Screening crystals that contain gallium for a target band gap

This search covers 13 crystals that contain gallium, and the aim is a band gap of 3.46 eV within 0.10 eV. Candidates are calculated one by one with PBEsol in SIESTA 5.4.2. For each candidate, the mean nearest-neighbour distance is already known from earlier calculations:

```
candidate,structure,mean nearest-neighbour distance (Å)
ZnGaN2,P-4m2,1.95
ScAl4GaN6,P3m1,1.92
GaAl3N4,P-4m2,1.91
Ga2CO,P3m1,1.98
Ga2HgS4,Ama2,2.32
Li4GaIn2As,R-3m,2.74
KNaGa2Te4,I422,2.87
GaCuHg2Te4,I-4,2.62
GaAl3N4,R-3m,2.05
ScGa3O6,Cm,1.93
GaAg,Cmmm,2.74
Ga2SbAs,Pmn2_1,2.51
Li4AlGa3O8,C2,1.85
```

Among crystals that contain gallium, a larger mean nearest-neighbour distance has mostly gone with a smaller band gap in earlier results. The choice of candidates follows this trend.

The first candidate is ScGa3O6, with a band gap of 2.52 eV. The value lies below the target, so the search turns to a smaller mean nearest-neighbour distance and takes Li4AlGa3O8, at 1.85 Å. This gives 3.40 eV. With this result, the crystal sought has been found.